The aim of this numerical experiment is to find, among 16 crystals of space group Imm2 that contain oxygen, one whose density is 8.618 g/cm³ within 0.200 g/cm³. The density is calculated with PET-OMat-S in UPET, one candidate at a time. The candidates are listed below together with their mean atomic mass, which is known beforehand.

```
candidate	mean atomic mass (u)
BaSrTi2O6	41.67
Ti2Pb4Sb2O13	65.53
ScTa2GaO8	50.38
Hf2WSiO8	58.07
Sr2CdWO6	56.75
Mg4Cd3O7	39.03
HfWSi2O8	45.54
SiGeO4	27.45
TaNbCr2O8	42.15
AlGaCu2O4	35.97
TaNbFe2O8	42.79
SrHfAl2O6	41.61
Mg3CdSn2O8	39.34
Ti2SiGeO8	27.04
CaHfAl2O6	36.85
Hf2SiPbO8	60.02
```

Since earlier results for crystals of space group Imm2 that contain oxygen show a higher density mostly accompanying a higher mean atomic mass, this relation serves as a guide in the search. As the first candidate we take TaNbFe2O8. Its density comes out at 6.149 g/cm³. The result is below the target, so we continue with Hf2WSiO8, a candidate with a higher mean atomic mass (58.07 u), and obtain 8.492 g/cm³. With 8.492 g/cm³, Hf2WSiO8 satisfies the target of 8.618 g/cm³, and the search ends after two runs.